For SiC (wurtzite), the thickness of a hydrogen-capped film with (10-10) faces giving a band gap of 2.63 eV within 0.04 eV is located with PBE calculations in Quantum ESPRESSO. Calculations can be carried out only at 5.4, 8, 10.7 and 13.4 Å.

The calculation at 8 Å yields 3.00 eV. The value is too high. To find which way to go, a run at 5.4 Å is made, giving 3.45 eV.

The direction was wrong. A run on the other side, at 13.4 Å, gives 2.64 eV. Since the target is reached within the tolerance, the search is complete.